## Which of the crystals that contain tin reaches the wanted band gap

The aim is to find, among 10 crystals that contain tin, a crystal whose band gap is 1.28 eV to within 0.03 eV. The band gap was computed with HSE06@PBE in GPAW, one candidate at a time. The crystal structures used here had been relaxed beforehand with rVV10. The table below lists the mean atomic mass of each candidate, which is already known.

| candidate | mean atomic mass (u) |
|---|---|
| SrSnO2 (Cmc2_1) | 59.6 |
| SnSeS (P3m1) | 76.6 |
| SnSe (Cmcm) | 98.8 |
| Sn4Se3S (Pm) | 93.0 |
| SnPbO2 (P4mm) | 89.5 |
| MgSn3O4 (P4mm) | 55.6 |
| GeSnO2 (P4/nmm) | 55.8 |
| GeSn3O4 (P4mm) | 61.6 |
| CdSn3O4 (P4mm) | 66.6 |
| Ge3Sn5O8 (Cm) | 58.7 |

Among crystals that contain tin, a higher mean atomic mass mostly goes with a smaller band gap, according to earlier results. This guides which candidate to try next. The first candidate is Sn4Se3S, whose band gap comes out as 1.03 eV. This is too low, so the next candidate should have a lower mean atomic mass. We chose SnSeS, with a mean atomic mass of 76.6 u, which gives 1.28 eV. This crystal satisfies the target of 1.28 eV, which ends the search.